# The strain along [100] under uniaxial stress at which TiTaSi4 (F222) reaches a target density

For TiTaSi4 (F222), we search for the strain along [100] under uniaxial stress at which the density equals 6.45 g/cm³ within 0.01 g/cm³. All runs use PET-OMat-S in UPET. Only 0, +1.5, +3 and +4.5 % are available as settings for the runs.

The search begins at 0 %, which gives 6.54 g/cm³. We know that stretching a crystal usually lowers its density. With the current value too high, this points to +1.5 %, which yields 6.47 g/cm³.

Still short of the target, we step further to +3 %, which returns 6.41 g/cm³. No available setting meets the tolerance. The neighbours +1.5 % and +3 % bracket the target 6.45 g/cm³, and +1.5 % comes closest with 6.47 g/cm³. Linear interpolation between them puts the target at about +2.0 %.